Using MACE with MACE-MPA-0, we calculate the maximum zone-centre phonon frequency without LO shift of 12 crystals of space group R-3m one at a time until one comes within 20.0 cm⁻¹ of 311.8 cm⁻¹. For reference, the following table lists the bulk modulus of each candidate, taken from earlier calculations.

```
candidate,bulk modulus (GPa)
Zr3NbC2N2,274
CoCuSi4,136
ZnPbTe2,45
HfTiCN,262
In4CoAu,70
Sc3AlN4,213
Ge3Sn3P8,69
Cr7Mo6,193
Al4InN5,225
Co2Cu3,157
TaVGe2,135
In4C3,60
```

Among crystals of space group R-3m, earlier results indicate that the bulk modulus and the maximum zone-centre phonon frequency without LO shift tend to rise together. This is used to guide the choice. First up is In4CoAu, which gives 194.0 cm⁻¹. Too low, so a higher bulk modulus is called for. The next choice is TaVGe2, at 135 GPa, and it yields 248.3 cm⁻¹. From a linear estimate based on the last two results, the target lies at a bulk modulus of about 211 GPa. Among those left, Sc3AlN4 is nearest (213 GPa) and gives 683.8 cm⁻¹. The last two results, joined by a straight line, suggest a bulk modulus of about 146 GPa. The closest remaining match is CoCuSi4, with 136 GPa, giving 298.3 cm⁻¹. That does it. The calculation for CoCuSi4 gives 298.3 cm⁻¹, which meets the target after four runs.